Dependence of the volume per atom of TiMo7 (C2/m) on strain along [001] under uniaxial stress

This search addresses the strain along [001] under uniaxial stress at which TiMo7 (C2/m) attains a volume per atom of 15.20 Å³ (tolerance 0.01 Å³), using UPET at the PET-OMAD-S level. The accessible settings were limited to -3, -2, -1 and 0 %, and no intermediate values were considered.

The first run, at 0 %, gives 15.28 Å³. The current value was too high. Given that stretching a crystal usually gives it more volume, a run at −2 % was carried out, and 15.20 Å³ was found. With this value, the target of 15.20 Å³ is reached within the tolerance after two runs, and the search was stopped.